PBE+D3(BJ) calculations in CP2K are used to find the biaxial strain in the (001) plane at which the band gap of GeSbSe (Pnna) equals 0.673 eV to within 0.010 eV. Runs are available at -1.5, -0.75, 0, +0.75 and +1.5 % and at no other settings.

The first run, at +0.75 %, gives 0.757 eV. The value lies above the target. One point does not show the direction of change, so we try −0.75 % next and get 0.903 eV. At +1.5 %, the available setting closest to the linear estimate of +1.61 % from the last two runs, the result is 0.676 eV. This is within the tolerance, so the search is complete.